**Finding a target density among crystals of space group P4/mbm that contain oxygen**

Which of 14 crystals of space group P4/mbm that contain oxygen has a density of 6.6 g/cm³, within 0.1 g/cm³? The density is calculated with PBEsol in VASP 6.6.1, one candidate at a time. The table below gives the known mean atomic mass of each candidate.

```
candidate,mean atomic mass (u)
Sr2ZrSnO6,48
WTeO6,51
SrTiO3,37
LiTaO3,47
La2AlGaO6,47
Sr2TiSnO6,44
Sr2ZrHfO6,54
Sr2HfTiO6,50
NaTaO3,50
ZrTiPb2O6,65
SrHfO3,63
NaNbO3,33
Sr2MgWO6,48
AgSbO3,56
```

The choice follows a trend seen in earlier results for crystals of space group P4/mbm that contain oxygen. Those with a higher mean atomic mass mostly have a higher density.

1. ZrTiPb2O6 is calculated first. It gives 8.3 g/cm³.
2. The value exceeds the target. A lower mean atomic mass is called for. Sr2HfTiO6 has 50 u and gives 6.6 g/cm³.

The crystal matches the target within the tolerance. The search ends.